### Adjusting biaxial strain in the (001) plane to reach a specified band gap in Sc2HfGeO7 (Cm)

Target: a band gap of 4.969 eV (tolerance 0.005 eV) for Sc2HfGeO7 (Cm), to be reached by adjusting the biaxial strain in the (001) plane. Method r2SCAN, code VASP. The choice of setting is restricted to -1, 0, +1 and +2 %.

The search begins at 0 %, which gives 5.002 eV.

This is above the target. One run does not show which way to go, so a second run is made at +2 %. It gives 4.924 eV.

A linear estimate from the last two runs puts the target near +0.8 %. The next run is at +1 %, the closest setting available, and gives 4.969 eV.

This matches the target within tolerance. Three runs in total.